Which of 14 crystals that contain silicon had a formation energy of -0.34 eV/atom, within 0.07 eV/atom? The formation energy was calculated for one candidate at a time with PBE in VASP. For each candidate, the volume per atom was known from previous calculations. These values are collected in the following table.

| candidate | structure | volume per atom (Å³) |
|---|---|---|
| MoSiC2 | R3m | 11.7 |
| MgSiN2 | Pna2_1 | 10.8 |
| MgNi6Si6 | P6/mmm | 12.2 |
| LiAgSi2B2 | P-3m1 | 13.6 |
| CoNi3Si8 | R-3m | 13.2 |
| TiNiSi | Pnma | 13.2 |
| Si9Sn | I-4m2 | 21.8 |
| SiPbO4 | I4_1md | 11.4 |
| ZrHfSi2O8 | I-4 | 10.0 |
| Li6Si2B | P-62m | 13.2 |
| TaNbSiC | R3m | 14.2 |
| Ti2PdPtSiGe | Pmm2 | 17.4 |
| K2Si3C | R32 | 28.4 |
| NiPdRuSi6 | P3m1 | 14.9 |

The choice of candidates drew on a pattern seen earlier in crystals that contain silicon: where the volume per atom was larger, the formation energy was mostly higher as well.

TaNbSiC was calculated first. Its formation energy came to -0.43 eV/atom. The value was too low, pointing to a larger volume per atom. The next candidate, NiPdRuSi6 with 14.9 Å³, gave -0.29 eV/atom. With that result, the search had found its crystal after two runs.